### Screening crystals of space group P3m1 for a chosen minimum optical phonon frequency

The question is which of 13 crystals of space group P3m1 has a minimum optical phonon frequency of 135.66 cm⁻¹, within 4.00 cm⁻¹. The minimum optical phonon frequency is calculated for one candidate at a time with r2SCAN in the unnamed plane-wave code.

The table below lists the bulk modulus for each candidate, taken from earlier calculations.

| candidate | bulk modulus (GPa) |
|---|---|
| Zn3TeS2 | 64.92 |
| ScAl3Ga2N6 | 191.39 |
| GeSnPb4 | 34.46 |
| Si5SnC6 | 206.08 |
| HfTiCN | 253.38 |
| Hf2WCN2 | 286.72 |
| ZnBeTeSe | 61.71 |
| ZrAl2W3C2 | 199.35 |
| AlCuAg2 | 113.12 |
| ZrNbN | 211.58 |
| AlGa5SbP5 | 79.67 |
| Ge5Sn7 | 50.80 |
| AlCuPt | 166.90 |

Earlier results for crystals of space group P3m1 show that those with a higher bulk modulus mostly have a higher minimum optical phonon frequency, which helps guide the choice of the next candidate.

The first candidate is AlCuPt, and its minimum optical phonon frequency comes out at 84.26 cm⁻¹.

The result is too low, so a crystal whose bulk modulus is higher comes next. That is HfTiCN (253.38 GPa), which gives 193.00 cm⁻¹.

From a straight line through the last two points, the target should lie at a bulk modulus of around 207.78 GPa. Si5SnC6, at 206.08 GPa, is the closest of those left and gives 94.84 cm⁻¹.

A linear estimate from the last two results points to a bulk modulus of roughly 225.75 GPa. The nearest remaining crystal is ZrNbN (211.58 GPa), and its result is 136.09 cm⁻¹.

This is the one we were after, which ends the search after four runs.